Identification of a crystal with a specified density of states near the Fermi level among films that contain hafnium

Among 13 films that contain hafnium, the one with a density of states near the Fermi level of 0.556 states/eV per atom, within 0.010 states/eV per atom, is sought. The density of states near the Fermi level is calculated with r2SCAN in the unnamed plane-wave code for one candidate at a time.

Values of mean nearest-neighbour distance from earlier calculations are given for each candidate in the following table.

```
candidate        crystal structure                     film  mean nearest-neighbour distance (Å)
ZrHfCN(11-20)                  R3m                    9.7 Å                                2.196
Hf3TiC2N2(110)                P4mm                   11.4 Å                                2.159
HfVN2(001)                    Pmmn                   15.3 Å                                2.123
HfTiSi2Ge2(110)               F222                    4.3 Å                                2.568
HfVO4(010)                    Cmmm                    9.9 Å                                1.933
Hf4N3(100)                  I4/mmm                    6.7 Å                                2.199
ZrHfSi2(100)                     –  11 Å, Zr at the surface                                2.609
Hf2TiC3(110)                I4/mmm                    4.5 Å                                2.151
HfTiMo2Si4(100)               C2/m                   12.5 Å                                2.477
Hf2Ge3Sn(100)                    –   8 Å, Sn at the surface                                2.710
Hf3CN2(110)                 I4/mmm                    6.9 Å                                2.215
Hf5Sn6Pb4(0001)                  –  13 Å, Pb at the surface                                2.945
HfB2(11-20)                 P6/mmm                    7.8 Å                                2.004
```

Among films that contain hafnium, earlier results show that the density of states near the Fermi level is mostly higher where the mean nearest-neighbour distance is larger. The candidates are chosen with this in mind. A first calculation is made for HfVO4(010), yielding 0.212 states/eV per atom. The last result falls short of the target. A candidate with a larger mean nearest-neighbour distance is therefore calculated: ZrHfSi2(100) (2.609 Å), which yields 0.454 states/eV per atom. From the last two results, a linear estimate points to a mean nearest-neighbour distance of roughly 2.894 Å. Among those left, Hf5Sn6Pb4(0001) is closest with 2.945 Å. It returns 0.615 states/eV per atom. A linear estimate from the last two results places the target near a mean nearest-neighbour distance of 2.822 Å. The closest remaining candidate is Hf2Ge3Sn(100), at 2.710 Å, which yields 0.557 states/eV per atom. This crystal is therefore accepted as the one looked for, and the search is concluded.